# Selection of a crystal by band gap among crystals of space group Cmcm

This section searches 10 crystals of space group Cmcm for a band gap of 8.4 eV, within 0.2 eV. Calculations are done individually with GPAW, using PBE0@PBE. The input structures were relaxed with PBEsol prior to this work. The mean atomic mass of each candidate is already known and is listed below.

| candidate | mean atomic mass (u) |
|---|---|
| Ta3N5 | 76.6 |
| NaClO4 | 20.4 |
| Ag2AuI3 | 132.2 |
| BaZnSO | 62.7 |
| Nb3N5 | 43.6 |
| SrZrO3 | 45.4 |
| MgCdHF3 | 32.5 |
| SrHfO3 | 62.8 |
| Li4PbO4 | 33.2 |
| CsAuSe | 136.3 |

In earlier results for crystals of space group Cmcm, mean atomic mass and band gap mostly change in opposite directions. Candidates are chosen accordingly.

The search starts with CsAuSe, which gives 3.2 eV.

Too low. Moving to a lower mean atomic mass, the next run is Nb3N5 (mean atomic mass 43.6 u), with a result of 2.6 eV.

The result for Nb3N5 does not follow the trend in mean atomic mass. The search is continued with this in mind. Since the value is below the target, NaClO4 is chosen next for its lower mean atomic mass of 20.4 u. It yields 8.5 eV.

With this result the target of 8.4 eV is met. This is the crystal sought.